We search among 12 crystals that contain fluorine for one whose minimum direct gap equals 3.59 eV to within 0.20 eV. Each candidate is calculated in turn, using LDA in FLEUR. The structures used here were not relaxed with the same method but had been relaxed beforehand with PBE+D3(BJ).

Below, the candidates are listed together with their mean atomic mass, which is already known.

| candidate | structure | mean atomic mass (u) |
|---|---|---|
| CdF2 | rutile | 50.14 |
| SbOF | P2_1/c | 52.25 |
| SbOF | Pnma | 52.25 |
| HgF2 | rutile | 79.53 |
| MgF2 | rutile | 20.77 |
| MoAsF | R3m | 63.29 |
| BaSnF4 | P4/nmm | 55.34 |
| LiLuH2F2 | R3m | 36.99 |
| CdF2 | P-3m1 | 50.14 |
| SrIF | P4/nmm | 77.84 |
| TaF5 | I4/m | 45.99 |
| LuAgPF | R3m | 83.20 |

Among crystals that contain fluorine, a higher mean atomic mass has mostly gone together with a smaller minimum direct gap in earlier results, and the search uses this to decide which candidate to try.

For the first candidate, LuAgPF, the minimum direct gap is found to be 0.61 eV. That result is too low, so a crystal with a lower mean atomic mass comes next: CdF2 (rutile), whose mean atomic mass is 50.14 u. It gives 2.58 eV. From the last two points, a straight line reaches the target at a mean atomic mass of about 33.19 u. We therefore calculate LiLuH2F2, whose mean atomic mass of 36.99 u is closest, and obtain 3.61 eV. This is within the tolerance around the target of 3.59 eV, so the crystal sought has been found.